Among 13 bismuth-doped crystals, a crystal with a change in volume per atom of 0.42 % within 0.10 % is sought. The change in volume per atom is calculated for one candidate at a time, with r2SCAN in the unnamed plane-wave code. Earlier calculations give the distance to the site's neighbours of every candidate, as listed in the following table.

| candidate | crystal structure | defect | mean distance to neighbours (Å) |
|---|---|---|---|
| PtN2 | Pa-3 | Bi-doped, cell of 24 atoms | 2.28 |
| K2GeSnSb2 | P3m1 | Bi-doped, cell of 48 atoms | 2.95 |
| Ba2SnO4 | I4/mmm | Bi-doped, cell of 35 atoms | 2.20 |
| AgCSN | Pnnm | Bi-doped, cell of 32 atoms | 2.23 |
| MnS | I-4m2 | Bi-doped, cell of 32 atoms | 2.75 |
| Si9Ge5 | R3m | Bi-doped, cell of 42 atoms | 2.69 |
| MgGeN2 | Pna2_1 | Bi-doped, cell of 32 atoms | 2.20 |
| Y4Te4SeS | Imm2 | Bi-doped, cell of 30 atoms | 3.20 |
| Zn7TeSe2S4 | R3m | Bi-doped, cell of 42 atoms | 2.87 |
| ZrSiGe2O8 | C2/m | Bi-doped, cell of 48 atoms | 2.16 |
| MnCd3Te4 | Pmm2 | Bi-doped, cell of 32 atoms | 2.84 |
| In2CuAgTe2Se2 | C2 | Bi-doped, cell of 32 atoms | 2.82 |
| CdSnO3 | R-3 | Bi-doped, cell of 40 atoms | 2.23 |

Earlier results for bismuth-doped crystals show that those with a larger distance to the site's neighbours mostly have a smaller change in volume per atom. For bismuth-doped crystals, this is used to guide the choice.

A value of 2.39 % is calculated for the first candidate, Bi-doped Zn7TeSe2S4. With the result too high, Bi-doped Y4Te4SeS is calculated next, as its distance to the site's neighbours of 3.20 Å is larger. The value obtained is 0.47 %. This result is close enough to 0.42 %, and the crystal is taken as the one sought. In total, two runs were made.